The question here is what thickness of a film with (001) faces brings the minimum direct gap of HfO2 (rutile) to 2.51 eV, within 0.05 eV. Runs with PBE in GPAW 26.7.0 are used to find it. The settings covered by the runs are 4.9, 8.1, 11.3 and 14.6 Å. No other settings can be checked with this data.

Starting at 11.3 Å, the calculation gives 3.52 eV. The value is above the target, and a single run does not show the direction to take. A second run at 8.1 Å gives 3.23 eV. The direction was right, but the step was too short. The next run, at 4.9 Å, gives 2.53 eV. Since this falls within the tolerance, the search is complete.